Search among crystals of three elements for a specified effective electron mass

The question addressed here is which of 11 crystals of three elements reaches an effective electron mass of 0.254 mₑ, with a tolerance of 0.030 mₑ. It is answered by calculating the effective electron mass with PBE in CP2K, candidate by candidate. The table below shows the minimum direct gap of each candidate, as obtained in earlier calculations.

```
candidate  structure  minimum direct gap (eV)
Lu3C2I         P-3m1                      0.4
SnCN2           R-3m                      1.7
Al2CS            R3m                      1.9
Hf3Sn3N8         P-6                      1.0
SiGeS4           I-4                      2.4
Tl3BrCl2       P-6m2                      2.2
MgAl2C2        P-3m1                      2.9
GeSnSe4          I-4                      1.4
LaTaO4          C2/c                      4.3
MgZn2O3           Cm                      1.3
CaZnO2         P-6m2                      1.1
```

For crystals of three elements, previous results show a tendency for the effective electron mass to be larger where the minimum direct gap is larger. This is used to guide the search.

The first candidate is Hf3Sn3N8, whose effective electron mass comes out as 0.323 mₑ. That is too high, so the next candidate has a smaller minimum direct gap: Lu3C2I, at 0.4 eV. It gives 0.275 mₑ. This lies within the tolerance around the target of 0.254 mₑ, so this crystal is the one sought. The search required two runs.